The question is this. At which share of Ga replaced by In does the density of Ga6Sb5As (Cm) reach 5.515 g/cm³, within 0.004 g/cm³? We answer it with calculations using r2SCAN in VASP. Only a fixed set of settings can be run: 0, 16.7, 50, 83.3 and 100 %.

A first calculation at 0 % gives 5.488 g/cm³. The opening run, at one extreme of the settings, fell short of the target. Because of this, only settings on one side are left. We try 16.7 % next and obtain 5.517 g/cm³. That is close enough to 5.515 g/cm³, and we can stop here.